## On the biaxial strain in the (0001) plane at which WTeSe (P-3m1) attains a set minimum direct gap

Target: a minimum direct gap of 1.091 eV for WTeSe (P-3m1), within 0.020 eV, reached by adjusting the biaxial strain in the (0001) plane. Each run is a rev-vdW-DF2 calculation in VASP. The available settings are limited to -1, 0, +1 and +2 %.

The first run is made at 0 %. Result: 1.298 eV. The result exceeds the target. To learn the direction, a second run is made at +2 %. It gives 1.088 eV. This is close enough to the target. The search was completed in two runs.